At which biaxial strain in the (001) plane does the volume per atom of GeSnC14 (P-4m2) reach 7.411 Å³, within 0.010 Å³? This is answered here by calculations with LDA in CP2K. Calculations are available only at the following settings: -1, -0.5, 0, +0.5 and +1 %.

At +0.5 %, the starting point, the result is 7.350 Å³.

The value so far is too low. Since stretching a crystal usually gives it more volume, the next setting to try is +1 %, which gives 7.406 Å³. This meets the target within the tolerance, and the search stops after two runs.